The task is to pick from 15 films that contain tantalum the one whose surface energy comes within 0.1 J/m² of 0.7 J/m². Calculations with PBE in CP2K 2026.2 are run for one candidate at a time. From earlier calculations we have the mean nearest-neighbour distance for each candidate. These values are shown below.

| candidate | crystal structure | film | mean nearest-neighbour distance (Å) |
|---|---|---|---|
| LaTi2TaO8(100) | I-4m2 | 7.1 Å | 1.8713 |
| TaAgW3(010) | Cm | 4.6 Å | 2.6449 |
| TaWSi4(010) | Cmmm | 4.0 Å | 2.5390 |
| TaW(010) | Cmmm | 13.7 Å | 2.7554 |
| TiTaSi2(010) | Cmmm | 11.4 Å | 2.5831 |
| TaMoN(100) | P4/nmm | 7.7 Å | 2.1099 |
| TaNbC2(110) | P4/mmm | 4.4 Å | 2.1363 |
| TaNO(001) | P2_1/c | 10.1 Å | 1.9597 |
| TaNbMo2(110) | Heusler | 9.0 Å | 2.7334 |
| LaTaO4(100) | I-4m2 | 10.0 Å | 2.0094 |
| Ta2O5(010) | Pmmn | 13.0 Å | 1.8997 |
| TaC(11-20) | P6_3/mmc | 5.6 Å | 2.0766 |
| TaWN2(010) | Pmc2_1 | 17.5 Å | 2.1715 |
| TaNbN2(010) | Imm2 | 8.6 Å | 2.1268 |
| YTaO4(010) | P2_1/c | 7.4 Å | 1.9624 |

Among films that contain tantalum, earlier results show that a larger mean nearest-neighbour distance mostly goes with a higher surface energy. This trend helps us decide which candidate to try next.

We start with TaAgW3(010), for which the calculation gives 2.3 J/m². Since the result is too high, we choose TaNbN2(010), whose mean nearest-neighbour distance of 2.1268 Å is smaller. The calculation gives 3.1 J/m². This time the rule of thumb fails: TaNbN2(010) lies further from the target than before, so the mean nearest-neighbour distance cannot be all that counts. The search continues. Since the result is too high, we choose Ta2O5(010), whose mean nearest-neighbour distance of 1.8997 Å is smaller. The calculation gives 0.7 J/m². We have therefore found the crystal we were looking for, after three runs in total.